The task is to find the share of Al replaced by Ga at which the density of MgAl2O4 (spinel) reaches 5.151 g/cm³, within 0.080 g/cm³. We answer this with SG4 calculations in VASP. Calculations are limited to this set: 0, 25, 50, 75 and 100 %.

The first setting is 50 %, which gives 4.408 g/cm³. Too low so far. To see which way the value moves, we try 0 % and get 3.562 g/cm³. Drawing a straight line through the last two results, the target lies near 94 %. The nearest available setting, 100 %, gives 5.178 g/cm³. This value is close enough to the target, and we stop after three runs.